### Uniaxial stress of La2MnSnO6 (C2/m) as a function of strain along [100] under uniaxial stress

Target: a uniaxial stress of 1.49 GPa for La2MnSnO6 (C2/m), within 0.30 GPa. Setting varied: strain along [100] under uniaxial stress. Method: PET-OMat-S in UPET. The data set covers -2, -1, +1 and +2 % and no other settings.

The first run, at -2 %, gives -2.80 GPa. The last value was too low. It is known that more stretching needs more tensile stress. The next run therefore uses -1 %, and the result is -1.37 GPa. A straight line through the last two runs reaches the target at about +1.0 %. The nearest available setting is +1 %. It gives 1.28 GPa. This is within the tolerance. The search ends here.

The following table gives every run in order.

| strain (%) | uniaxial stress (GPa) |
|---|---|
| -2 | -2.80 |
| -1 | -1.37 |
| 1 | 1.28 |